This search covers 9 crystals of space group I-4m2. The target elastic constant C12 is 89 GPa, within 3 GPa. Candidates are calculated one after the other with PET-OMat-S in UPET.

For each candidate, earlier calculations provide the volume per atom. These values are listed below.

| candidate | volume per atom (Å³) |
|---|---|
| Al2GaAs3 | 23.6 |
| GeSn3C2 | 20.4 |
| Al2In3P5 | 24.0 |
| Ti2W2CN | 12.7 |
| Ti4CS | 15.4 |
| CsFeNiAs2 | 22.4 |
| Be4CdTe5 | 25.1 |
| CaCoNiSn2 | 20.7 |
| Mg3SeS2 | 24.3 |

Earlier data on crystals of space group I-4m2: volume per atom and elastic constant C12 mostly move in opposite directions. So a larger volume per atom points to a lower elastic constant C12. This guides the selection. Al2GaAs3 is calculated first. The elastic constant C12 is 23 GPa. The result is too low. Next is a crystal with a smaller volume per atom: Ti2W2CN, with 12.7 Å³. It gives 148 GPa. This is too high. The next choice is GeSn3C2, whose volume per atom is larger, at 20.4 Å³. It gives 55 GPa. This is too low. The next choice is Ti4CS, whose volume per atom is smaller, at 15.4 Å³. It gives 78 GPa. Status after four runs: no crystal found. The wanted volume per atom lies between 12.7 Å³ and 15.4 Å³, according to the data and the search rule. No candidate left to try has a volume per atom in this window. The closest result came from Ti4CS (78 GPa).